**Adjusting the lattice parameter a of NbBiO4 (Cmmm) by pressure**

At which pressure does NbBiO4 (Cmmm) have a lattice parameter a of 7.054 Å, within 0.009 Å? Calculations with PBEsol+SOC in the unnamed plane-wave code provide the answer. Runs exist for 0, 4, 8, 12 and 16 GPa and for no other settings, so the question has to be answered on this grid.

At 0 GPa, the starting point, the result is 7.192 Å. Our current result is too high. We know from physics that pressure usually shortens the lattice parameters. This points to 4 GPa as the next setting, and the calculation gives 7.141 Å. The linear estimate from the last two runs is about 10.8 GPa. The nearest available setting is 12 GPa, and there the value is 7.051 Å. This result is close enough to the target of 7.054 Å, and the search stops after three runs.